This search covers 12 crystals that contain tantalum. We seek a formation energy of −1.253 eV/atom within 0.100 eV/atom. Each candidate is calculated in turn with LAK in VASP 6.6.1. The table lists the mean atomic mass of each candidate, which is already known.

```
candidate    structure  mean atomic mass (u)
ScTaPb2O6         Amm2                    74
TaAlFe2        Heusler                    80
Ta2VC3           P-3m1                    75
LiTaO3             R3c                    47
TaVCN              R3m                    64
TaMoCN             R3m                    76
TaNbAs4           P2/c                    96
TiTaNbN3          P3m1                    61
Ta3Mo            Fm-3m                   160
HfTa2N3          P-6m2                    97
TiTaVN3           Imm2                    54
TaGe       zinc blende                   127
```

For crystals that contain tantalum, mean atomic mass and formation energy mostly rise together in earlier results. A higher mean atomic mass therefore suggests a higher formation energy.

1. The search begins with TaAlFe2, which gives −0.099 eV/atom.
2. Since the value is too high, we try LiTaO3. Its mean atomic mass of 47 u is lower. The result is −3.063 eV/atom.
3. A straight line gives about 67 u for the mean atomic mass. Among the remaining crystals, TaVCN (64 u) is nearest. The result is −0.833 eV/atom.
4. The last two results suggest, by a linear estimate, a mean atomic mass of about 61 u. TiTaNbN3 is closest among those left, at 61 u. It yields −1.206 eV/atom.

This crystal matches the target of −1.253 eV/atom. No further candidates are needed.